This section determines the strain along [110] under uniaxial stress at which Cd5Te4Se (I-4) attains a volume per atom of 33.274 Å³, with a tolerance of 0.020 Å³. All runs use PBEsol in VASP. Runs are possible at 0, +1.5, +3 and +4.5 % and at no other setting.

At +3 %, the calculation yields 33.160 Å³. The value so far is too low. It is known that stretching a crystal usually gives it more volume. The next setting is therefore +4.5 %, on the side this points to. It gives 33.267 Å³. This value is close enough to the target of 33.274 Å³. No further run is needed.